### Shear strain between [001] and [110] required for a target band gap of SiO2 (P4_12_12)

At which shear strain between [001] and [110] does the band gap of SiO2 (P4_12_12) reach 10.81 eV, within 0.01 eV? Calculations with DD-RSH-CAM in VASP 6.6.1 answer this. Geometries come from a prior relaxation with HSE06. The choice of setting is restricted to 0, +1.5, +3 and +4.5 %.

First run: 0 %, with 10.84 eV.

With the first run at an extreme setting giving too high a value, the search can continue on one side only. It continues with +3 %, which gives 10.80 eV.

The target 10.81 eV is met within the tolerance, which ends the search after two runs.